**Locating a required band gap among crystals that contain indium**

With rSCAN in GPAW, 16 crystals that contain indium are calculated one at a time until a band gap within 0.030 eV of 3.607 eV is found. Geometries were taken from a prior relaxation with r2SCAN+D3(BJ). Known mean atomic mass of the candidates:

```
candidate    structure  mean atomic mass (u)
GaIn2Se2S2        P3m1                  74.5
In2TeSe         P6_3mc                 109.1
Ga3In5Se8         P3m1                  88.4
In8Te3Se3S2         Pm                 100.1
GaIn3Se4            Pm                  91.3
InS           P6_3/mmc                  73.4
InSe          P6_3/mmc                  96.9
InB5N6           P-62m                  21.1
GaInTe2          P-6m2                 109.9
GaInSeS            R3m                  73.9
AlInTe2          P-6m2                  99.3
In2TeSe             Cm                 109.1
In2TeSe            R3m                 109.1
Ga4In4Se7S        P3m1                  82.7
Ga7InSe7S         P3m1                  74.2
AlGaIn2Te4        P3m1                 104.6
```

Earlier results for crystals that contain indium show that those with a higher mean atomic mass mostly have a smaller band gap. This guides the choice of candidates.

GaIn3Se4 is calculated first, giving a band gap of 0.789 eV.

Since the value lies below the target, InB5N6 is chosen for its lower mean atomic mass of 21.1 u. Its result is 3.605 eV.

This crystal meets the target of 3.607 eV, which concludes the search after two runs.